A density of states near the Fermi level of 0.317 states/eV per atom, within 0.020 states/eV per atom, is looked for among 10 crystals that contain tantalum. Candidates are calculated singly with PBEsol in GPAW.

For each candidate, the mean atomic mass is known beforehand. These values are listed here.

```
candidate  structure  mean atomic mass (u)
TaMo2CN2       P-6m2                 68.81
TaWSi4          C2/m                 79.52
TaNi6W         P-6m2                 89.62
TaGe        P6_3/mmc                126.79
Ta2W3Mo         Cmm2                168.23
TaW2C2      P6_3/mmc                114.53
TaW6Mo          P2/m                172.49
Ta2VMoC4        C2/m                 69.60
Ti2TaWN2        P4mm                 81.42
Ta3NbC4       I4/mmm                 85.47
```

Earlier results for crystals that contain tantalum show that those with a higher mean atomic mass mostly have a higher density of states near the Fermi level. This was used to guide the choice of candidates.

First, TaW2C2 is tried, giving 0.521 states/eV per atom. The result is above the target. Ta2VMoC4, whose mean atomic mass is lower (69.60 u), is calculated next, and 0.381 states/eV per atom is obtained. With the result above the target, TaMo2CN2 is calculated next, as its mean atomic mass of 68.81 u is lower. This yields 0.306 states/eV per atom. Since the result lies within the tolerance of the target, the search among the crystals is ended here, after three runs.